Goal: among 12 crystals of space group R3m, find one with a maximum zone-centre phonon frequency without LO shift of 207.3 cm⁻¹ (tolerance 6.0 cm⁻¹). Each candidate is calculated separately in VASP 6.6.1 at the PBE+D3(BJ) level.

Known volume per atom values for the candidates, from earlier calculations:

| candidate | volume per atom (Å³) |
|---|---|
| BiSb3Te4S2 | 29.1 |
| SbAsTeSe2 | 25.7 |
| AlInAs2 | 25.5 |
| InSe | 29.3 |
| GaS | 21.4 |
| GaSe | 24.4 |
| WMoSe2S2 | 18.5 |
| AlGaTeSe2 | 22.8 |
| Cd2AsI | 33.0 |
| In2PBr | 32.2 |
| ScSbTe2Se | 27.7 |
| GaTe | 29.8 |

Among crystals of space group R3m, a larger volume per atom mostly goes with a lower maximum zone-centre phonon frequency without LO shift, according to earlier results. The choice follows this. Run 1 is In2PBr. Result: 328.1 cm⁻¹. The result is above target. Next comes Cd2AsI, whose volume per atom is larger at 33.0 Å³, and it gives 207.4 cm⁻¹. This crystal fits the target, and the search ends after two runs.